At what biaxial strain in the (001) plane does the strain normal to the plane of W2MoSi6 (C222) reach −0.79 %, to within 0.20 %? We answer this with calculations using PET-OMat-S in UPET. We can carry out runs at -2, -1, +1 and +2 % and at no other settings.

Starting at −2 %, we find 1.71 %. So far the value is too high. Physics gives a clear hint here: a crystal that is stretched in a plane usually gets thinner across it. Following that hint, we move to +1 % and obtain −0.81 %. This meets the tolerance, and no further runs are needed.